The task is to find the share of Ge replaced by Si at which Ge (diamond) has a mean nearest-neighbour distance of 2.349 Å, allowing a deviation of 0.005 Å. To do so, we perform calculations with Tersoff in LAMMPS 22 Jul 2025. The available settings are limited to 0, 37.5, 62.5, 75 and 100 %, and the answer must be sought among these.

The first run, at 75 %, gives 2.367 Å. The value is above the target, but one run alone does not show which way to move. A second run at 100 % yields 2.352 Å. The result meets the target of 2.349 Å within the tolerance, and no further runs are needed.